The aim is to find the pressure at which Ba2PbO4 (I4/mmm) has a lattice parameter a of 4.13 Å to within 0.01 Å. Each run is a PBE calculation in VASP 6.6.1. Calculations are available only at 0, 5, 10, 15 and 20 GPa.

The first run, at 0 GPa, gives 4.39 Å. The search moves to 5 GPa, because the value is too high and pressure usually shortens the lattice parameters. The result there is 4.30 Å.

A straight line through the last two runs reaches the target at about 14.4 GPa. The nearest available setting is 15 GPa, which gives 4.18 Å. A linear estimate from the last two points gives about 19.2 GPa. The closest setting available, 20 GPa, gives 4.13 Å. With the result this close to 4.13 Å, within the tolerance, no further runs are needed. The search took four runs.